Goal: a density of 5.85 g/cm³ for CdSe (zinc blende), within 0.01 g/cm³, by choosing the share of Se replaced by Te. Method: PBEsol, run in GPAW. Only the settings 0, 25, 50, 75 and 100 % are open to us.

We begin at 0 %. The result is 5.68 g/cm³. The search starts at the edge of the range of settings. That first value is already too low. So every remaining candidate lies on one side. Next comes 50 %. The result is 5.80 g/cm³. By a linear estimate, the target lies at about 71 %. The nearest setting available is 75 %, which yields 5.85 g/cm³. The result is close enough to 5.85 g/cm³. The search is complete after three runs.